Among 13 crystals that contain phosphorus, a crystal is sought whose band gap is 0.92 eV, within 0.09 eV. Each candidate is calculated in turn with PBE, using CP2K 2026.2. The table below gives the known mean atomic mass of every candidate.

| candidate | mean atomic mass (u) |
|---|---|
| NbPSe4 (Cmmm) | 73 |
| InBSbP (R3m) | 70 |
| Li3PSe2S2 (Fmm2) | 34 |
| Al7As2P3N2 (Imm2) | 33 |
| Na3Sc3Ag6As4P2 (P321) | 67 |
| Al4Tl4Sb3AsP4 (P3m1) | 93 |
| SrLiP (P-62m) | 42 |
| Al2In4As5P (Cm) | 77 |
| Ga5As2P3 (R3m) | 59 |
| AlGa5P6 (Cm) | 47 |
| Al2GaInP4 (Cm) | 45 |
| LaFe2P2 (I4/mmm) | 63 |
| BaSnP2O8 (C2/m) | 37 |

The choice is guided by earlier results for crystals that contain phosphorus: in these, a higher mean atomic mass mostly accompanies a smaller band gap.

The first candidate is NbPSe4, whose band gap comes out as 0.00 eV. The value lies below the target. The next candidate has a lower mean atomic mass: AlGa5P6, at 47 u, which gives 1.35 eV. A straight line through the last two results puts the target at a mean atomic mass of about 55 u. Of the candidates left, Ga5As2P3 comes nearest (59 u), and it gives 0.81 eV. Status: no match. Wanted mean atomic mass: between 47 u and 59 u, as inferred from the results so far and the search rule. Untried candidates in that range: none. Closest result: Ga5As2P3, 0.81 eV.